Searching among crystals that contain lanthanum for a chosen formation energy

Among 15 crystals that contain lanthanum, the aim is to find one with a formation energy of -2.1417 eV/atom, within 0.1000 eV/atom. The formation energy is calculated with PBE in VASP, one candidate at a time. The table below lists the mean nearest-neighbour distance for each candidate. These values come from earlier calculations.

<table>
<tr><th>candidate</th><th>structure</th><th>mean nearest-neighbour distance (Å)</th></tr>
<tr><td>LiLaZrTiO6</td><td>P2/m</td><td>2.10</td></tr>
<tr><td>La2TiFeO6</td><td>Amm2</td><td>1.95</td></tr>
<tr><td>LaMoGe3</td><td>P6_3/mmc</td><td>2.71</td></tr>
<tr><td>La2MgCdAg4</td><td>P4/mmm</td><td>3.13</td></tr>
<tr><td>LiLaSn2O6</td><td>I-42m</td><td>2.15</td></tr>
<tr><td>CaLa2Hf</td><td>P-3m1</td><td>3.42</td></tr>
<tr><td>La2LuYO6</td><td>Cm</td><td>2.27</td></tr>
<tr><td>La2Hf2O7</td><td>Fd-3m</td><td>2.16</td></tr>
<tr><td>LaAl2FeO6</td><td>P4/mmm</td><td>2.00</td></tr>
<tr><td>KLaSn2O6</td><td>I-42m</td><td>2.19</td></tr>
<tr><td>LaHfAlPbO6</td><td>F-43m</td><td>2.11</td></tr>
<tr><td>La2ZnPd</td><td>P4/mmm</td><td>3.21</td></tr>
<tr><td>La2HfTe2N2</td><td>P-6m2</td><td>2.58</td></tr>
<tr><td>LaScTa2O8</td><td>I-4</td><td>1.97</td></tr>
<tr><td>La3YAl8</td><td>P-4m2</td><td>2.99</td></tr>
</table>

For crystals that contain lanthanum, those with a larger mean nearest-neighbour distance have mostly shown a higher formation energy in earlier results. The choice of the next candidate follows this pattern. First, La2TiFeO6 is examined. Its formation energy is -2.7661 eV/atom. The result is below the target. Moving to a larger mean nearest-neighbour distance leads to KLaSn2O6, whose mean nearest-neighbour distance is 2.19 Å. The calculation gives -2.0890 eV/atom. This crystal is therefore the one sought, and the search ends.